Searching crystals that contain copper for a target density

We screened 12 crystals that contain copper for a density of 8.804 g/cm³, within 0.300 g/cm³, by calculating one candidate at a time with PBE in VASP.

The table below gives the known mean atomic mass of each candidate.

```
candidate   structure  mean atomic mass (u)
LaCuO2           P3m1                    59
CoCuPt       P6_3/mmc                   106
Cu2BiSbS4      P2_1/m                    73
CsCuH4SO5          Cm                    26
In8CuAg3         C222                   109
NaGaCuS3         Imm2                    42
Cu3AgRu2S6       C2/m                    58
Al6CuRu2         C2/m                    48
CuPb4Se4S4        R3m                   103
ScGaCu2O4       P-3m1                    38
CoCuAgPt         Pmmm                   106
NiCu2Pt        I4/mmm                    95
```

The selection relied on a trend observed earlier for crystals that contain copper: where the mean atomic mass was higher, the density was mostly higher as well. The first candidate was CoCuPt, with a calculated density of 13.238 g/cm³. Since the value exceeded the target, the next candidate was chosen with a lower mean atomic mass. The calculation for Cu2BiSbS4 (73 u) yielded 5.552 g/cm³. A linear estimate from the last two results indicated a mean atomic mass of about 87 u. The nearest remaining candidate, NiCu2Pt (95 u), yielded 12.459 g/cm³. The search terminated after three runs without identifying the wanted crystal. Its mean atomic mass was constrained by the results and the guiding rule to lie between 73 u and 95 u, yet the untried candidates all lay outside this range. The result closest to it was 5.552 g/cm³, obtained for Cu2BiSbS4.